To find the biaxial strain in its plane that gives ZrSnSe4 (single layer) a work function of 6.16 eV within 0.01 eV, I ran a series of r2SCAN+rVV10 calculations with VASP. Before these calculations, I relaxed the crystal structures with r2SCAN. I could run the calculations only at the following settings: -1, -0.5, 0, +0.5 and +1 %.

The starting point was 0 %, where the value came out as 6.20 eV. Too high a value and no indication of direction led to a second run, at +0.5 %, which yielded 6.23 eV. According to a linear estimate, the target lies at about -0.67 %. The run at -0.5 %, as close to this as the settings allow, gave 6.16 eV. This is within the tolerance, so the search ended there after three runs.